Searching crystals of space group Pmm2 for a target mean nearest-neighbour distance

We search among 9 crystals of space group Pmm2 for one with a mean nearest-neighbour distance of 2.234 Å within 0.020 Å, computing one candidate at a time with r2SCAN in the unnamed plane-wave code.

The mean atomic mass is already known for every candidate. The table lists it:

| candidate | mean atomic mass (u) |
|---|---|
| Ba10Al10InPb | 89 |
| Ga2In2AsP3 | 67 |
| MnCd3S4 | 65 |
| ScGeBiTe2S2 | 92 |
| Al3InP4 | 40 |
| Y2Sc3AlIn2N8 | 43 |
| TaNbN2 | 75 |
| AlGa3Sb3P | 79 |
| ZrHf2SiO8 | 50 |

Among crystals of space group Pmm2, a higher mean atomic mass mostly goes with a larger mean nearest-neighbour distance, according to earlier results. We use this to pick the next candidate.

1. The first candidate is MnCd3S4, and its mean nearest-neighbour distance comes out as 2.480 Å.
2. Since the result is too high, we go to a lower mean atomic mass: Y2Sc3AlIn2N8, at 43 u, gives 2.247 Å.

With its value inside the tolerance around the target of 2.234 Å, this crystal completes the search after two runs.